We look among 14 crystals that contain oxygen for one with a maximum zone-centre phonon frequency without LO shift of 1252.20 cm⁻¹, to within 30.00 cm⁻¹. Each candidate is calculated separately with SevenNet-0 in SevenNet. The table below lists the mean nearest-neighbour distance of each candidate, taken from earlier calculations.

\begin{tabular}{lr}
\hline
candidate & mean nearest-neighbour distance (Å) \\
\hline
SrRu2PbO6 (P4mm) & 2.12 \\
TaAlPb2O6 (Fm-3m) & 2.13 \\
ScAl2GaO6 (R3) & 1.91 \\
Ti2NbPbO6 (R32) & 2.05 \\
TiSnPb2O6 (P4mm) & 2.06 \\
Cr2GaAuO4 (C2/m) & 2.03 \\
Li2PdPbO4 (I-4m2) & 2.21 \\
TaVRu2O8 (Cmm2) & 1.97 \\
Ca2ZnO3 (P-6m2) & 2.23 \\
Sr3Hf2SnO9 (P-3m1) & 2.23 \\
TaNbAg2O6 (R3) & 2.04 \\
In3Ag5O4 (C2/m) & 2.31 \\
Ba3Mg2CdB3O9F3 (R3) & 1.78 \\
SiCO4 (P2\_1) & 1.43 \\
\hline
\end{tabular}

We rely on a trend seen earlier for crystals that contain oxygen: where the mean nearest-neighbour distance is larger, the maximum zone-centre phonon frequency without LO shift is mostly lower. This helps decide which candidate comes next.

The first candidate is TaVRu2O8, and its maximum zone-centre phonon frequency without LO shift comes out at 660.31 cm⁻¹. The result falls short, so we pick SiCO4, with a smaller mean nearest-neighbour distance of 1.43 Å. Its result is 1234.29 cm⁻¹. That meets the requirement, and this crystal is the one the search was after. The search took two runs.